This memo covers a search through 8 films with (11-20) faces for an ionisation energy of 5.9 eV, with a tolerance of 0.1 eV. I run r2SCAN calculations in VASP 6.6.1 on one candidate at a time. I did not relax the structures in this step. They had been relaxed with PBEsol beforehand. The table below lists the band gap of each candidate from earlier calculations.

| candidate | crystal structure | film | band gap (eV) |
|---|---|---|---|
| B3PN2(11-20) | P3m1 | 6.9 Å | 0.5 |
| AlGaPN(11-20) | P3m1 | 7.0 Å | 1.6 |
| AgBr(11-20) | wurtzite | 8.7 Å | 2.1 |
| ZnSnN2(11-20) | P3m1 | 6.8 Å | 0.3 |
| SnPbTeS(11-20) | R3m | 8.6 Å | 1.1 |
| CdS(11-20) | wurtzite | 8.2 Å | 2.3 |
| Al2AsP(11-20) | R3m | 5.9 Å | 0.5 |
| AlSb(11-20) | wurtzite | 6.5 Å | 0.7 |

Earlier results for films with (11-20) faces show that those with a larger band gap mostly have a higher ionisation energy. I used this to guide the choice. First run: CdS(11-20), giving 6.4 eV. Above the target, so next comes AlGaPN(11-20), whose band gap is smaller at 1.6 eV. It gives 5.4 eV. Linear estimate from the last two results: a band gap of about 1.9 eV. Nearest remaining candidate: AgBr(11-20), with 2.1 eV. Result: 6.3 eV. I am closing this search without a match after three runs. To reach 5.9 eV, the results and the search rule put the required band gap between 1.6 eV and 2.1 eV, and I have no untried candidate in that interval. The nearest result came from AgBr(11-20), with 6.3 eV.